At which share of Te replaced by S does the volume per atom of W3MoTe4Se4 (Pm) reach 21.44 Å³, within 0.20 Å³? We answer this with PET-OMat-S+D3(BJ) calculations in UPET. Keep in mind that runs are possible only at 0, 25, 50, 75 and 100 %.

The starting run at 0 % comes out at 22.44 Å³. The first run used a setting at one end of the range, and its value came out too high. That leaves only settings on one side, so the next run uses 50 %, which gives 20.49 Å³. A linear estimate from the last two runs puts the target near 26 %. We run at 25 %, the closest available setting, and get 21.37 Å³. That is within the tolerance, and the search ends here.

Here are the runs from this section once more, in the order in which they were done.

| share replaced (%) | volume per atom (Å³) |
|---|---|
| 0 | 22.44 |
| 50 | 20.49 |
| 25 | 21.37 |